## Identification of a crystal with a specified volume per atom among crystals that contain oxygen

The aim is to identify which of 9 crystals that contain oxygen has a volume per atom of 11.123 Å³, within 0.200 Å³. The volume per atom is calculated for one candidate at a time with PBE+D3(BJ) in CP2K.

For guidance, the mean atomic mass of every candidate, known in advance, is tabulated below.

| candidate | structure | mean atomic mass (u) |
|---|---|---|
| GeO2 | I4_1/amd | 35 |
| Li2ZnGeO4 | C2/m | 27 |
| Sb2O3 | P-3m1 | 58 |
| AuO2 | Cmcm | 76 |
| SrCuO2 | Cmcm | 46 |
| LaAgO2 | R-3m | 70 |
| Mg3ZnO4 | P-43m | 25 |
| Zn3Pb2P2O2 | I4/mmm | 78 |
| CaO3 | Pmm2 | 22 |

Earlier results for crystals that contain oxygen show that those with a higher mean atomic mass mostly have a larger volume per atom. This is used to guide the choice of candidates. A first calculation for Mg3ZnO4 gave a volume per atom of 12.197 Å³. Since the value was above the target, CaO3 was tried next, with a lower mean atomic mass of 22 u. The result was 10.989 Å³. The target of 11.123 Å³ is thereby met within the tolerance, and this crystal is identified as the one sought.